The search covers 9 crystals of space group Pm and looks for a maximum zone-centre phonon frequency without LO shift of 600.71 cm⁻¹, allowing 6.00 cm⁻¹. Candidates are calculated singly with PET-OMat-S, using UPET 0.3.1.

For each candidate, the bulk modulus is known from previous calculations. The values are as follows.

```
candidate   bulk modulus (GPa)
Ni4CuAgSn2              138.91
AlGaIn2Sb4               40.64
Fe9CoPdPt               163.37
ZrTa3Si4                185.88
Pt2SiGe                 146.88
Ni4Si3Ge                155.61
CoPd2PtSi4              159.93
HfMoN                   223.27
Nb3IrSi4                186.59
```

For crystals of space group Pm, a higher bulk modulus has mostly been found together with a higher maximum zone-centre phonon frequency without LO shift in earlier results. The search uses this to decide which candidate to calculate next.

The search starts with ZrTa3Si4, and the calculation gives 434.52 cm⁻¹. This is too low, so the next candidate should have a higher bulk modulus. The choice is HfMoN, whose bulk modulus is 223.27 GPa, and it gives 600.32 cm⁻¹. Since the result lies within the tolerance around the target of 600.71 cm⁻¹, this crystal is the one sought, and the search is complete.